# Target minimum direct gap of AlB7N8 (Fmm2) and the corresponding pressure

At what pressure does AlB7N8 (Fmm2) have a minimum direct gap of 3.580 eV, within 0.008 eV? This is determined by calculation, using PBE+D3(BJ) in VASP. Only the settings 0, 0.5, 1 and 2 GPa are available for calculation.

A first calculation at 2 GPa yields 3.564 eV. The initial run was made at a limit of the range, and its value is below the target. With only one side left to explore, the next run is 1 GPa. The result is 3.604 eV. The target of 3.580 eV falls between the results for the neighbouring settings 1 GPa and 2 GPa. Neither is within tolerance, so the search closes with no setting found. The best available is 2 GPa at 3.564 eV, and a straight-line estimate puts the target near 1.60 GPa.